Goal: a strain normal to the plane of -0.33 % (within 0.03 %) for LiAl (Fd-3m), to be reached by adjusting the biaxial strain in the (111) plane. All runs used r2SCAN in GPAW 26.7.0. We could run the calculations at -2, -1, +1 and +2 %, and at no other settings.

First run at +1 %: -0.18 %.

Since the value was too high and a crystal that is stretched in a plane usually gets thinner across it, the setting was moved to +2 %. That run gave -0.31 %.

This result was close enough to the target of -0.33 %, within the tolerance, and the search was finished.